Target density of Zn4Cd2Te3S3 (Cm) and the corresponding share of Te replaced by Se

We require the share of Te replaced by Se that brings the density of Zn4Cd2Te3S3 (Cm) to 4.761 g/cm³ (tolerance 0.010 g/cm³). Runs were made with MACE 0.3.16 at the MACE-MPA-0 level. Runs are limited to 0, 33.3, 66.7 and 100 %, and no intermediate settings are available.

A first calculation at 33.3 % yields 4.918 g/cm³. The result exceeds the target, but one run cannot show the trend. A second run at 66.7 % gives 4.854 g/cm³.

Still short of the target, though moving towards it. At 100 %, further on, the result is 4.755 g/cm³. This meets the target of 4.761 g/cm³ within tolerance. The search is complete after three runs. Interpolation between the runs suggests that 4.761 g/cm³ exactly corresponds to about 98.0 %.